## Share of Sn replaced by Zr as a control on the mean nearest-neighbour distance of BaSnO3 (cubic perovskite)

Which share of Sn replaced by Zr gives BaSnO3 (cubic perovskite) a mean nearest-neighbour distance of 2.27 Å, within 0.01 Å, is the question here, and calculations with rigid-ion Morse in LAMMPS settle it. Only the settings 0, 33.3, 66.7 and 100 % enter the calculations, so the answer must come from among them.

At 66.7 %, the first calculation yields 2.25 Å. The value lies below the target. One run alone does not reveal the direction, so we try 100 % next and obtain 2.27 Å. This meets the target of 2.27 Å within the tolerance, so no further runs are needed.